# Searching crystals that contain oxygen for a given density

We have 8 crystals that contain oxygen and want the one whose density is 5.7 g/cm³, give or take 0.1 g/cm³. Using SevenNet-l3i5 in SevenNet 0.13.0, we compute the density candidate by candidate.

The mean atomic mass is already known for every candidate, as listed below.

```
candidate              mean atomic mass (u)
K2TaNbO6 (Fm-3m)                      44.80
RbZnCO3F (P-6m2)                      32.84
Hf4Si2GeSnO16 (P-4m2)                 50.73
Ga2InBiO6 (R3)                        55.92
Hf2GeSnO8 (Imm2)                      56.36
TiTaNb2O8 (Pm)                        45.22
ZrFePb2O6 (Fm-3m)                     65.75
Li2ScInO4 (I-4m2)                     29.71
```

We can use a trend from earlier results. For crystals that contain oxygen, the density is mostly higher where the mean atomic mass is higher.

1. The first candidate, Li2ScInO4, comes out at 4.5 g/cm³.
2. Since the result is below the target, we pick K2TaNbO6, with a higher mean atomic mass of 44.80 u. Result: 5.6 g/cm³.

This is the crystal we were looking for, found after two runs.